At which thickness of a hydrogen-capped film with (10-11) faces does the minimum direct gap of C (R-3) come to 4.659 eV, within 0.010 eV? This question is addressed by r2SCAN calculations performed with GPAW. The settings considered here are limited to 3.9, 7.1, 10.2 and 13.4 Å.

The first calculation, at 13.4 Å, gives 4.546 eV. The starting setting lay at the end of the available range and produced a value that was too low. Only settings on one side are thus admissible, and 7.1 Å, tested next, gives 4.657 eV. Agreement with 4.659 eV is thus achieved within the tolerance, concluding the search after two runs.